The aim here is to find the biaxial strain in the (11-20) plane at which Cd2SeS (P3m1) has a minimum direct gap of 0.811 eV to within 0.010 eV. We address this with PBE+D3(BJ) in SIESTA. Structural relaxation was carried out separately, with PBEsol, ahead of these calculations. Runs are available at 0, +0.75, +1.5 and +2.25 % and at no other settings.

Beginning at 0 %, we find 0.971 eV.

Because the first run was already at a limit of the range and came out too high, the remaining choices all fall on one side. +1.5 % was next in line and produced 0.813 eV.

The result falls within the tolerance, so this setting is the one we keep.